Choosing the biaxial strain in the (001) plane that gives Nb2AsP (Imm2) a wanted volume per atom

For Nb2AsP (Imm2), where does the volume per atom hit 16.839 Å³, to within 0.010 Å³, as we vary the biaxial strain in the (001) plane? We find out with PET-MAD-S 1.6 in UPET 0.3.1. We're limited here, because the only settings available for a run are -0.5, 0, +0.5 and +1 %.

Beginning at −0.5 %, the result is 16.677 Å³.

The value so far is too low, and since stretching a crystal usually gives it more volume, the next setting to try is +0.5 %, which gives 16.844 Å³.

That is within the tolerance of the target, so the search stops here.